## Which of the crystals that contain indium has the wanted band gap

Which of 10 crystals that contain indium has a band gap of 2.88 eV, within 0.07 eV? The band gap is calculated with LDA in CP2K 2026.2, one candidate at a time. Each candidate's mean nearest-neighbour distance, known from earlier calculations, is given in the following table.

```
candidate           mean nearest-neighbour distance (Å)
In5TlBi6 (P-4m2)                                  3.085
InAg (WC type)                                    2.886
Sc2AlInN4 (C2/m)                                  2.141
Sc2AlInN4 (R-3m)                                  2.172
Cs2GaInSe4 (I-42m)                                2.715
ScInO3 (R3c)                                      2.056
InSbTe2Se (P2_1/m)                                2.850
In2SeS (P2_1/m)                                   2.591
ScInCu2 (Heusler)                                 2.709
Al5InP6 (C222)                                    2.364
```

In earlier results for crystals that contain indium, crystals with a larger mean nearest-neighbour distance mostly show a smaller band gap, and the candidates are chosen accordingly.

The search begins with In2SeS, which gives 0.51 eV.

Too low. Next comes ScInO3, whose mean nearest-neighbour distance is smaller at 2.056 Å, and it gives 2.85 eV.

That value lies within the tolerance, and the search among crystals ends here after two runs.